The search covers 8 crystals that contain lanthanum, and ends when a candidate with a formation energy of −2.02 eV/atom, within 0.10 eV/atom, is found. Each r2SCAN+D3(BJ)-ATM calculation is done in the unnamed plane-wave code.

The mean atomic mass of each candidate is already known and is listed below.

```json
[
  {"candidate": "LaY3Al4O12", "structure": "Im-3m", "mean atomic mass (u)": 35.3},
  {"candidate": "LaDyRu6B3C", "structure": "P-6m2", "mean atomic mass (u)": 79.4},
  {"candidate": "LaBr2Cl", "structure": "Pm", "mean atomic mass (u)": 83.5},
  {"candidate": "LaAgSeO", "structure": "P3m1", "mean atomic mass (u)": 85.4},
  {"candidate": "LaGaAu", "structure": "P6_3/mmc", "mean atomic mass (u)": 135.2},
  {"candidate": "LaAgSO", "structure": "P3m1", "mean atomic mass (u)": 73.7},
  {"candidate": "LaLuSc2O6", "structure": "R3", "mean atomic mass (u)": 50.0},
  {"candidate": "NaLaZr2O6", "structure": "Imm2", "mean atomic mass (u)": 44.0}
]
```

Earlier results for crystals that contain lanthanum show that those with a higher mean atomic mass mostly have a higher formation energy, which guides the choice of candidate.

1. Starting with LaGaAu, the result is −0.85 eV/atom.
2. The result exceeds the target, so a crystal with a lower mean atomic mass is needed. LaAgSeO, with 85.4 u, gives −1.83 eV/atom.
3. The last two results, joined by a straight line, reach the target at a mean atomic mass of approximately 75.7 u. The next candidate is therefore LaAgSO (73.7 u), giving −1.95 eV/atom.

This crystal is therefore the one that was looked for, and no further candidates need checking.